The search concerns TaW2Mo2C5 (P3m1) and asks which pressure brings its volume per atom to 10.589 Å³, within 0.009 Å³. The answer is obtained from PBE calculations in the unnamed code. Calculations are available only at 0, 1.5, 3, 4.5 and 6 GPa.

The first run, at 6 GPa, gives 10.497 Å³.

Because pressure lowers the volume per atom, a value that is too low points to 3 GPa as the next setting. This run gives 10.584 Å³.

This lies within the tolerance, and no further runs are required.